Among 15 films with (010) faces, one with an ionisation energy of 6.4 eV within 0.1 eV is sought. Candidates are calculated one after another using PBE in VASP. The band gap of every candidate is known from earlier calculations and is given in the following table.

```
candidate       crystal structure             film  band gap (eV)
ZnCd2SeS2(010)               Imm2            4.1 Å           1.85
Y2Sc3N5(010)                 Immm            4.7 Å           0.57
ZrTiO4(010)              P2_12_12           10.3 Å           2.90
ZnCdHg2S4(010)                 Cm            8.2 Å           1.23
HfTiS4(010)                    Pc            6.2 Å           1.28
CuTe2Br(010)               P2_1/c            9.6 Å           0.22
Cd2SnO4(010)                 Pbam            5.1 Å           0.91
Ga4As3P(010)                   Cm            4.0 Å           1.61
Al4SbAsP2(010)                 Cm            4.1 Å           1.96
AlIn4SbP4(010)                 Cm            8.4 Å           1.26
Al6As5P(010)                   Cm            6.0 Å           0.40
HfTiO4(010)                P2_1/c            9.5 Å           2.94
HfPbS3(010)                  Pnma            5.7 Å           1.73
SiGeSn(010)                    Cm  8.4 Å, H-capped           1.14
SiGe5(010)                   Imm2  6.1 Å, H-capped           1.22
```

Earlier calculations on films with (010) faces indicate that band gap and ionisation energy mostly rise together: a larger band gap usually accompanies a higher ionisation energy. The candidates are chosen accordingly.

Calculated first, Y2Sc3N5(010) has an ionisation energy of 3.1 eV. As the result falls short of the target, the next candidate has a larger band gap. This is HfTiO4(010), at 2.94 eV, which gives 7.6 eV. A straight line through the last two results places the target at a band gap of about 2.31 eV. Of the remaining candidates, Al4SbAsP2(010) comes closest (1.96 eV) and gives 5.7 eV. This is too low, so a crystal with a larger band gap is taken next: ZrTiO4(010), whose band gap is 2.90 eV. It gives 6.7 eV. The search ended without a match. The results so far and the rule that guided the search place the wanted crystal at a band gap between 1.96 eV and 2.90 eV, but none of the untried candidates lies in that range. The closest result was that of ZrTiO4(010), at 6.7 eV.